**Pressure needed for a chosen band gap in CO2 (Pbcn)**

Goal: find the pressure that gives CO2 (Pbcn) a band gap of 11.68 eV, to within 0.02 eV. Each run is a DD-r2SCANH calculation in VASP 6.6.1. The structures were relaxed beforehand with HSE06+D3. Calculations exist for 0, 1.5, 3 and 4.5 GPa and for no other settings.

A first calculation at 0 GPa returns 12.04 eV.
After a first run at the end of the range that came out too high, only one direction is left. 1.5 GPa gives 11.79 eV.
The change was in the right direction but too small. A run further on, at 3 GPa, gives 11.69 eV.
This lies within the tolerance of the target. The search took three runs.